### Searching among crystals of space group R-3m for a crystal with a chosen volume per atom

Among 13 crystals of space group R-3m, one with a volume per atom of 34.459 Å³ within 0.700 Å³ is sought. The calculations use PET-OMat-S in UPET 0.3.1, one candidate at a time. For all candidates the mean atomic mass is known in advance, as the table shows.

| candidate | mean atomic mass (u) |
|---|---|
| NbB2 | 38 |
| ScAl2GaN4 | 28 |
| NaInSe2 | 74 |
| Nb6Co7 | 75 |
| V7Fe6 | 53 |
| BaPb3 | 190 |
| NbCrN2 | 43 |
| EuMnO2 | 60 |
| YCuO2 | 46 |
| NaSn2As2 | 82 |
| SiGe4 | 64 |
| Cu4Pt | 90 |
| Ti4MoN5 | 36 |

Earlier results for crystals of space group R-3m show that those with a higher mean atomic mass mostly have a larger volume per atom. This guides the choice among the candidates.

For the first candidate, NbCrN2, the volume per atom comes out at 9.841 Å³. Too low. Next is BaPb3, whose mean atomic mass of 190 u is higher, with a result of 34.838 Å³. The search is complete after two runs, since this crystal meets the target.